The target was an effective hole mass of 0.23 mₑ, within 0.03 mₑ, among 9 crystals that contain iodine. Each candidate was calculated separately with PBE in VASP 6.6.1.

Earlier calculations had already given the band gap of every candidate. These values were as follows.

```
candidate	structure	band gap (eV)
CsCdI2Cl	Pmmm	1.66
CsRbMg2I6	P-6m2	3.09
Sr2H3I	P-3m1	2.07
Cs2Sn2I3Cl3	Pmmm	0.33
In4Tl4I3Br4Cl	I4mm	1.58
Cs2Pb2I3Br3	Pmmm	1.45
Cs2GeSnI6	P4/m	0.50
Cs2Sn2I3Br3	Pmmm	0.42
Li2HgI4	P-42m	1.63
```

In earlier results for crystals that contain iodine, those with a larger band gap had mostly shown a larger effective hole mass. The candidates were selected on this basis.

The search started with Cs2Pb2I3Br3, for which the result was 0.16 mₑ. A result that low called for a larger band gap. The next candidate, CsCdI2Cl, with a band gap of 1.66 eV, gave 0.62 mₑ. A straight line through the last two results put the target at a band gap of about 1.48 eV. Of the remaining candidates, In4Tl4I3Br4Cl (1.58 eV) came nearest and gave 0.41 mₑ. The search was stopped at this point. Judged by the results and by the rule behind the search, the crystal sought should have had a band gap from 1.45 eV to 1.58 eV. None of the untried candidates lay within these bounds. The closest value recorded, 0.16 mₑ, belonged to Cs2Pb2I3Br3.